**Effect of share of Tl replaced by In on the band gap of CsTlI2 (P-3m1), with a target value in view**

Using PBE in VASP 6.6.1, I look for the share of Tl replaced by In at which CsTlI2 (P-3m1) reaches a band gap of 2.55 eV, within 0.02 eV. Runs are available at 0, 25, 50, 75 and 100 % and at no other settings.

At 75 %, the result is 2.42 eV. This is too low. A single run does not tell me the direction, so I add a run at 50 % and get 2.50 eV. A straight line through the last two runs reaches the target at about 34 %. The nearest available setting is 25 %, which gives 2.56 eV. This result lies within the tolerance of the target, and I stop after three runs.